Suppose we need a crystal with a volume per atom of 20.4 Å³, within 0.7 Å³, from a set of 15 crystals of space group Pm-3m. Calculations with LDA in VASP are done for one candidate after another. For each candidate, the mean atomic mass is known in advance, as listed here.

| candidate | mean atomic mass (u) |
|---|---|
| W3N4 | 86.79 |
| La3PbC | 127.19 |
| Pb | 207.20 |
| Hg | 200.59 |
| Pb4TeS3 | 131.57 |
| Al | 26.98 |
| Co | 58.93 |
| Sb | 121.76 |
| Li3TeCl | 36.77 |
| Mn3SnH | 56.91 |
| Cl | 35.45 |
| La3SnC | 109.49 |
| Hf | 178.49 |
| MgNi3C | 42.48 |
| CaB6 | 14.99 |

For crystals of space group Pm-3m, a higher mean atomic mass mostly goes with a larger volume per atom, as earlier results show. We use this to choose among the candidates.

1. For Al, the first candidate, the result is 19.3 Å³.
2. Being below the target, this points to a higher mean atomic mass, so we try Cl at 35.45 u. It yields 20.7 Å³.

That settles the search: this crystal is the one that was looked for.